Here, PET-OMAD-S calculations in UPET locate the pressure that gives BaTi2PbO6 (P4/mmm) a mean nearest-neighbour distance of 2.1087 Å to within 0.0030 Å. Runs are possible at 0, 5, 10 and 15 GPa only.

The search begins at 0 GPa, which yields 2.1292 Å. So far the result is too high, and pressure usually brings the atoms closer together. The next run therefore uses 5 GPa and yields 2.1102 Å. With this result inside the tolerance, the search concludes after two runs.